Here is our question. At which strain along [100] under uniaxial stress does the mean nearest-neighbour distance of K2TaNbO6 (P4mm) reach 2.124 Å, within 0.001 Å? We answer it with PBE calculations in VASP. Only the following settings can be chosen for a run: -1.5, -0.75, 0, +0.75 and +1.5 %.

Our starting point is 0 %. There the calculation gives 2.119 Å. The current value is too low. Here the physics helps, since stretching a crystal usually moves its atoms apart. The next setting is therefore +0.75 %. It gives 2.124 Å. That is what we wanted. The target of 2.124 Å is reached within the tolerance, and the search ends after two runs.